The question was at which share of Al replaced by In the density of Al2O3 (R-3c) reaches 7.21 g/cm³, within 0.20 g/cm³. We answered it with PBEsol calculations in GPAW. Calculations could be set up at 0, 25, 50, 75 and 100 % and at no other settings.

A first run was made at 0 % and gave 3.91 g/cm³.
After the first run at the end of the range gave too low a value, the only settings left were on one side of it. We ran 25 % next. The result was 5.08 g/cm³.
Following a straight line through the last two points, the target should be reached near 71 %. We used 75 %, the nearest available setting, and obtained 6.72 g/cm³.
A linear estimate from the last two runs gave about 90 %. At 100 %, the nearest available setting, the result was 7.25 g/cm³.
That result met the target of 7.21 g/cm³, and no further runs were made.